Search over biaxial strain in the (001) plane for a target band gap of SnSiO4 (I4_1md)

We search for the biaxial strain in the (001) plane that brings the band gap of SnSiO4 (I4_1md) to 4.452 eV ± 0.020 eV, using HSE06@PBE in GPAW. The calculations start from structures that had already been relaxed with r2SCAN. No settings other than -2.4, -1.2, 0, +1.2 and +2.4 % can be run.

The first run, at 0 %, gives 4.386 eV. This is too low, and one run does not show which way to go. A second run at -2.4 % gives 4.616 eV. By a linear estimate, the target lies at about -0.7 %. The next run uses -1.2 %, the nearest available, and gives 4.498 eV. Between the neighbouring settings -1.2 % and 0 %, the result crosses 4.452 eV, but neither setting lands within the tolerance. The nearest result is 4.498 eV, at -1.2 %. Interpolating linearly between the two gives about -0.7 % for the target.